TeSe (P3_221): adjusting biaxial strain in the (0001) plane to reach a required strain normal to the plane

The task is to find the biaxial strain in the (0001) plane at which TeSe (P3_221) has a strain normal to the plane of 1.734 %, to within 0.200 %. Calculations with PET-OMat-S+D3(BJ), run in UPET 0.3.1, are used for this. The admissible settings are -1.6, -0.8, +0.8 and +1.6 %, and no values between them are computed.

The first run, at +1.6 %, gives −1.625 %. The current value is too low, and a crystal that is stretched in a plane usually gets thinner across it. Accordingly, +0.8 % is chosen next. It gives −0.810 %. A linear estimate gives about −1.70 %. The next run uses the nearest available setting, −1.6 %, and yields 1.665 %. The target is reached within the tolerance after three runs, and the search ends here.